Using rev-vdW-DF2 in VASP, we look for the share of Te replaced by S at which the lattice parameter c of Bi5SbTe9 (Cm) equals 9.566 Å to within 0.050 Å. The choice is limited to 0, 11.1, 55.6, 77.8 and 100 %. Runs at other settings are not possible.

A first run at 55.6 % yields 10.135 Å. Since the result is too high and the direction is not yet known, a second run follows at 100 %, giving 9.575 Å. The result lies within the tolerance, which completes the search after two runs.